This search asks at which biaxial strain in the (010) plane NaCuH2S2 (Pccm) reaches an in-plane stress of -0.27 GPa, within 0.03 GPa. VASP with PBE supplies the values. The available runs use -1, -0.5, +0.5 and +1 %, and nothing lies in between.

The search begins at +1 %, which gives 0.25 GPa. The current result is too high. Since more stretching needs more tensile stress, the next run moves to +0.5 %, which gives 0.12 GPa. Drawing a straight line through the last two results, we expect the target at about -1.00 %. The closest setting we can use is -1 %, which yields -0.28 GPa. This meets the target of -0.27 GPa within the tolerance, after three runs in total.